BiSbTe3 (P2/m): lattice parameter b against pressure

The workflow varies the pressure for BiSbTe3 (P2/m). It stops when the calculated lattice parameter b is within 0.002 Å of 4.393 Å. All runs use rVV10 in the unnamed plane-wave code. Runs are possible only at the following settings: 0, 0.5, 1 and 1.5 GPa.

A first calculation is made at 0 GPa. It returns 4.439 Å. The current value is too high. It is known that pressure usually shortens the lattice parameters. The search therefore moves to 0.5 GPa, which gives 4.423 Å. A linear estimate from the last two runs puts the target near 1.44 GPa. The closest setting that can be used is 1.5 GPa. It gives 4.392 Å. The result is close enough to the target. The search finishes after three runs.